## Dependence of the change in volume per atom of Si7Sn3C2 (P3m1) on pressure

At which pressure does the change in volume per atom of Si7Sn3C2 (P3m1) reach −3.68 %, within 0.50 %? PBE calculations in CP2K are used to find out. Runs are available only at 2, 4, 6 and 8 GPa.

A first calculation at 8 GPa yields −9.06 %. With the first run at an end of the range and its result too low, the remaining candidates lie on one side. 6 GPa is run next and gives −7.15 %. From the last two runs, a straight line places the target at roughly 2.4 GPa, so the nearest available setting, 2 GPa, is run next and gives −2.68 %. Since the runs at 2 GPa and 6 GPa bracket the target, 4 GPa is tried next and gives −5.04 %. The available settings do not reach −3.68 % within the tolerance. It lies between the results for 2 GPa and 4 GPa, which are neighbours. 2 GPa is nearest, with −2.68 %. By linear interpolation, the target corresponds to about 2.8 GPa.